We wish to know the strain along [0001] under uniaxial stress at which the volume per atom of MnB2 (P6/mmm) comes to 7.09 Å³, give or take 0.01 Å³. Calculations with MACE-MPA-0, carried out in MACE 0.3.16, will settle the question. The settings at which a run can be made are -1.2, 0, +1.2 and +2.4 %, and none besides.

At 0 % the calculation gives 7.14 Å³.

Our value is too high at this stage. Since stretching a crystal usually gives it more volume, the next setting to try is −1.2 %, and it gives 7.09 Å³.

The value is now close enough to 7.09 Å³, and no further runs are needed.